# Finding the pressure that gives WSi2 (I4/mmm) a target change in volume per atom

The question here is at which pressure the change in volume per atom of WSi2 (I4/mmm) reaches -1.871 %, within 0.090 %, and we answer it with r2SCAN calculations in VASP. The calculations can only be carried out at 1.5, 3, 4.5 and 6 GPa, so the answer has to come from among these settings.

Starting from 1.5 GPa, the result is -0.633 %. Since the extreme setting we began with gave a value that was too high, the search could only proceed in one direction. Running 4.5 GPa next gave -1.839 %. With that, the result sits within the tolerance of the target, and the search closes after two runs.